### Finding the strain along [11-20] under uniaxial stress that gives GaS (P6_3/mmc) a set minimum direct gap

Which strain along [11-20] under uniaxial stress gives GaS (P6_3/mmc) a minimum direct gap of 1.03 eV, within 0.02 eV? Each run is an rVV10 calculation in the unnamed plane-wave code. Only the settings 0, +1, +2 and +3 % are open for runs.

Initial setting 0 % gives 1.07 eV. First run at an extreme setting: the value is too high. All remaining settings lie on one side of it. Next is +1 %, with a result of 0.98 eV. Result of the search: no suitable setting. The neighbouring settings 0 % and +1 % give results on either side of 1.03 eV, both outside the tolerance. 0 % comes closest, with 1.07 eV. On a straight line between the two results, 1.03 eV is reached at about +0.4 %.